I tried to determine the share of S replaced by Se at which Li2S (antifluorite) reaches a refractive index of 2.06, allowing a deviation of 0.01. All runs were done with PBE in VASP. The settings available to me were 0, 25, 50, 75 and 100 %, and no others.

At 25 %, where I began, the value came out as 2.00. The value was below the target, but with only one run I did not know in which direction to change the setting. I therefore tried 75 % next and got 2.06. That is close enough to the target of 2.06, and the search ended after two runs.